Goal: an ionisation energy of 5.14 eV, within 0.09 eV. Candidates: 12 films with (010) faces that contain nitrogen. Method: PBE in VASP 6.6.1, one candidate per run. We already have the mean nearest-neighbour distance of each candidate from earlier calculations. They are listed below.

```json
[
  {"candidate": "B2AsN(010)", "crystal structure": "Cm", "film": "8.4 Å", "mean nearest-neighbour distance (Å)": 1.617},
  {"candidate": "AlGa2As2N(010)", "crystal structure": "Imm2", "film": "7.7 Å", "mean nearest-neighbour distance (Å)": 2.187},
  {"candidate": "LiNO2(010)", "crystal structure": "Imm2", "film": "12.9 Å", "mean nearest-neighbour distance (Å)": 1.484},
  {"candidate": "AlBN2(010)", "crystal structure": "Cm", "film": "4.0 Å", "mean nearest-neighbour distance (Å)": 1.526},
  {"candidate": "Sc2BiN3(010)", "crystal structure": "Immm", "film": "7.2 Å", "mean nearest-neighbour distance (Å)": 2.283},
  {"candidate": "Lu2In3N5(010)", "crystal structure": "Immm", "film": "9.5 Å", "mean nearest-neighbour distance (Å)": 2.320},
  {"candidate": "Sc3In2N5(010)", "crystal structure": "Immm", "film": "9.2 Å", "mean nearest-neighbour distance (Å)": 2.241},
  {"candidate": "ScAlN2(010)", "crystal structure": "Cm", "film": "10.1 Å", "mean nearest-neighbour distance (Å)": 1.912},
  {"candidate": "AlAuC2N4(010)", "crystal structure": "C2/m", "film": "4.8 Å", "mean nearest-neighbour distance (Å)": 1.417},
  {"candidate": "GaInN2(010)", "crystal structure": "Cm", "film": "6.8 Å", "mean nearest-neighbour distance (Å)": 1.966},
  {"candidate": "Sc2AlInN4(010)", "crystal structure": "C2/m", "film": "6.4 Å", "mean nearest-neighbour distance (Å)": 2.019},
  {"candidate": "YSc2N3(010)", "crystal structure": "Immm", "film": "7.0 Å", "mean nearest-neighbour distance (Å)": 2.262}
]
```

Earlier results for films with (010) faces that contain nitrogen show that a larger mean nearest-neighbour distance mostly goes with a lower ionisation energy. We use this to choose. We begin with Sc2AlInN4(010) and get 3.94 eV. Too low. Next is B2AsN(010), whose mean nearest-neighbour distance is smaller (1.617 Å). The result is 5.09 eV. The result meets 5.14 eV. This is the crystal we sought, found after two runs.